From a set of 11 crystals that contain magnesium, a crystal with a minimum direct gap of 1.245 eV, within 0.100 eV, is to be found. For this, vdW-DF2 calculations in SIESTA are carried out on one candidate after another.

For all candidates, the mean atomic mass is available beforehand, as listed below.

```
candidate      structure  mean atomic mass (u)
MgZn3Se2S2          P3m1                    55
MgO          zinc blende                    20
Mg2Zn3O5             R3m                    32
Mg3Zn5O8              Cm                    33
Mg3Zn5O8              C2                    33
Mg3Zn5O8              Pm                    33
MgCN2               R-3m                    16
Mg3Zn5O8            Amm2                    33
RbKMg2F6           Fm-3m                    29
Mg2Si       antifluorite                    26
MgZrO3                Cm                    33
```

The choice of the next candidate is guided by earlier results for crystals that contain magnesium, in which a higher mean atomic mass is mostly accompanied by a smaller minimum direct gap.

For MgZrO3, the first candidate, the result is 2.890 eV. This is above the target, so a crystal with a higher mean atomic mass is taken next. The choice is MgZn3Se2S2, whose mean atomic mass is 55 u, and it gives 1.243 eV. This satisfies the tolerance, so the crystal is the one sought. The search required two runs in total.